Screening crystals of three elements for a target entropy at 298 K

This search aims to find which of 17 crystals of three elements reaches an entropy at 298 K of 31.10 J/(K·mol of atoms), to within 1.00 J/(K·mol of atoms). The calculations use PET-OMAD-S in UPET 0.3.1, one crystal after another.

The table below gathers the volume per atom of each candidate, taken from earlier calculations.

| candidate | structure | volume per atom (Å³) |
|---|---|---|
| CuBS2 | I-42d | 13.753 |
| La4AsP3 | Pm-3m | 27.523 |
| LaCu2Si2 | Fmmm | 16.516 |
| HfFeSi | Pnma | 14.143 |
| NiIrRu2 | P-6m2 | 12.917 |
| BeSO4 | I-4 | 11.938 |
| InAlN2 | R3m | 12.907 |
| CoAgO2 | P6_3/mmc | 10.685 |
| LiAg2Si | Heusler | 14.658 |
| Mg2AuRh | P4/mmm | 15.647 |
| BaBrF | P4/nmm | 24.648 |
| Al3InAs4 | Pm | 24.110 |
| RbBiS2 | R-3m | 27.987 |
| Al4Ru3Os | Im-3m | 13.220 |
| KNaSe | half-Heusler | 31.698 |
| CaCrO4 | I4_1/amd | 13.477 |
| Li2SiO3 | Cmc2_1 | 9.812 |

In earlier calculations on crystals of three elements, a larger volume per atom has mostly been accompanied by a higher entropy at 298 K, which gives the search a sensible direction. The calculation begins with NiIrRu2 and returns 29.78 J/(K·mol of atoms). The value lies below the target. A larger volume per atom is needed, and CuBS2, with 13.753 Å³, gives 20.43 J/(K·mol of atoms). The result for CuBS2 moved away from the target, against the rule of thumb, so the volume per atom is evidently not all that counts. The search goes on. Since the value is below the target, the search moves to a crystal with a larger volume per atom, namely Al3InAs4 (24.110 Å³), which gives 30.81 J/(K·mol of atoms). This result is close enough to the target of 31.10 J/(K·mol of atoms), which makes this crystal the one sought.